Calculations with PBE in VASP are used to find the biaxial strain in the (0001) plane that brings the volume per atom of Co3IrSi4 (R3) to 11.25 Å³, within 0.02 Å³. Calculations are available only at the following settings: -3, -2, -1 and 0 %.

A first run is made at -1 %. It gives 11.49 Å³.

The value so far is too high. Since stretching a crystal usually gives it more volume, the next run uses -3 %, which gives 11.24 Å³.

The value falls inside the tolerance around the target, 11.25 Å³, and the search ends.

Exactly 11.25 Å³ would follow at about -2.92 %, by interpolation between the runs.